## Biaxial strain in the (001) plane as a control on the volume per atom of In4As2PN (Cm)

For In4As2PN (Cm), the question is which biaxial strain in the (001) plane yields a volume per atom of 23.73 Å³ within 0.04 Å³. Calculations with PET-MAD-S 1.6, carried out in UPET 0.3.1, provide the answer. It should be kept in mind that the calculations were restricted to -1, 0, +1 and +2 %.

At +1 %, the initial run returns 24.19 Å³. The current value is too high, and the physics offers a clear guide here: stretching a crystal usually gives it more volume. Following this, the search turns to −1 %, where the value is 23.72 Å³. With the result now inside the tolerance, the search ends. It required two runs in all.